### Finding the biaxial strain in the (0001) plane at which MnTe (NiAs type) reaches a target Fermi velocity

The aim is to find the biaxial strain in the (0001) plane at which the Fermi velocity of MnTe (NiAs type) equals 3.062 ×10⁵ m/s to within 0.030 ×10⁵ m/s. I use PBE+rVV10L calculations carried out with VASP 6.6.1. The structures used here had been relaxed beforehand with PBE, a different method. Only the settings -3, -2, -1 and 0 % could be computed, so the answer has to be chosen from among them.

At 0 %, the first calculation yields 2.869 ×10⁵ m/s. I began at an extreme of the setting range and obtained a value below the target. That left settings on one side only, and I continued with −2 %, which yielded 3.225 ×10⁵ m/s. The last two runs, joined by a straight line, put the target at roughly −1.1 %. At −1 %, the nearest available setting, I find 3.043 ×10⁵ m/s. This matches the target of 3.062 ×10⁵ m/s within the tolerance, so I stopped the search after three runs.

Below, the runs appear in the order of their execution.

```json
[
  {"strain (%)": 0, "mean Fermi velocity (×10⁵ m/s)": 2.869},
  {"strain (%)": -2, "mean Fermi velocity (×10⁵ m/s)": 3.225},
  {"strain (%)": -1, "mean Fermi velocity (×10⁵ m/s)": 3.043}
]
```